Finding a target maximum zone-centre phonon frequency without LO shift among crystals that contain zinc

The task: among 12 crystals that contain zinc, find one with a maximum zone-centre phonon frequency without LO shift of 324 cm⁻¹, within 10 cm⁻¹. Each candidate is calculated in turn with PBE+D3 in SIESTA 5.4.2. Below is the mean nearest-neighbour distance of each candidate, taken from earlier calculations.

| candidate | structure | mean nearest-neighbour distance (Å) |
|---|---|---|
| ZnS | P6_222 | 2.389 |
| MgZnNF | P-6m2 | 2.054 |
| Ba2ZnHgO4 | P4/mmm | 2.187 |
| Zn4TeSe3 | P-43m | 2.485 |
| ZnO | wurtzite | 1.996 |
| MgZnO2 | Cmmm | 1.967 |
| MgZnCdO3 | P3m1 | 2.017 |
| ZnS | zinc blende | 2.325 |
| Zn3CdF8 | Pm-3m | 2.222 |
| Zn3Te2Se | Cmc2_1 | 2.574 |
| MgZnPF | P-6m2 | 2.296 |
| Zn5CdSeS5 | P3m1 | 2.350 |

A rule from earlier results applies to crystals that contain zinc. Those with a larger mean nearest-neighbour distance mostly have a lower maximum zone-centre phonon frequency without LO shift. So the mean nearest-neighbour distance guides the choice. First up: MgZnO2, with a maximum zone-centre phonon frequency without LO shift of 590 cm⁻¹. That is too high. So a crystal with a larger mean nearest-neighbour distance comes next: Zn5CdSeS5, whose mean nearest-neighbour distance is 2.350 Å. It gives 367 cm⁻¹. Linear estimate: mean nearest-neighbour distance near 2.424 Å. Of the remaining crystals, ZnS (P6_222) is closest (2.389 Å). The calculation gives 339 cm⁻¹. The value is above the target. Next is Zn4TeSe3, with a larger mean nearest-neighbour distance of 2.485 Å. It gives 217 cm⁻¹. The search ends here without a match. From the results so far and the rule behind the search, the wanted crystal should have a mean nearest-neighbour distance between 2.389 Å and 2.485 Å. None of the untried candidates falls in that range. The closest result came from ZnS (P6_222), at 339 cm⁻¹.